Using the unnamed code and r2SCAN, we sought the share of Pt replaced by Au at which the volume per atom of TiPt8 (I4/mmm) comes to 16.23 Å³, with a tolerance of 0.10 Å³. The calculations are limited to 0, 37.5, 50, 87.5 and 100 %.

The run at 0 % comes first and gives 15.15 Å³. Since the first run was already at an end of the range and came out too low, all remaining settings lie on one side. 50 % is next and gives 16.19 Å³. The target, 16.23 Å³, is met within tolerance, and the search ends.